Target: a density of 2.43 g/cm³ for MgSi2 (R-3m), within 0.02 g/cm³. Setting varied: share of Mg replaced by Al. Method: r2SCAN in VASP. The data set covers 0, 25, 50, 75 and 100 % and no other settings.

First run: at 75 %, 2.57 g/cm³. This is above the target, and the direction is not yet known. The next run is at 100 % and gives 2.65 g/cm³. A linear estimate places the target at about 31 %. So the next run is at 25 %, which gives 2.40 g/cm³. The target lies between the results at 25 % and 75 %. So the next run is at 50 %, between them. It gives 2.48 g/cm³. No available setting works. 25 % gives a result on one side of 2.43 g/cm³ and 50 % on the other. They are neighbours. Both miss the tolerance. The nearest result is 2.40 g/cm³, from 25 %. Interpolating between the two gives about 34 %.